**Matching a desired minimum direct gap within a set of crystals of space group R-3**

The question here is which of 10 crystals of space group R-3 has a minimum direct gap of 1.00 eV, within 0.10 eV. The minimum direct gap is calculated one candidate at a time with PBEsol in the unnamed plane-wave code.

Previous calculations have established the formation energy of each candidate. These values are collected here.

| candidate | formation energy (eV/atom) |
|---|---|
| La2AlInO6 | -2.940 |
| CaLa2SiO6 | -3.237 |
| La2SnPbO6 | -2.420 |
| CaGeO3 | -2.349 |
| La2MgGeO6 | -2.934 |
| KNbO3 | -2.578 |
| Ba2LaTaO6 | -3.169 |
| Sr3TeO6 | -2.399 |
| MgSiSe3 | -0.640 |
| YCu3Te3 | -0.495 |

Among crystals of space group R-3, a higher formation energy has mostly gone together with a smaller minimum direct gap in earlier results. The search uses this as a guide.

Starting with CaLa2SiO6, we obtain a minimum direct gap of 4.28 eV. This is too high, so a crystal with a higher formation energy is next: MgSiSe3, whose formation energy is -0.640 eV/atom. It gives 1.00 eV. This is the crystal that was looked for, so the search ends here.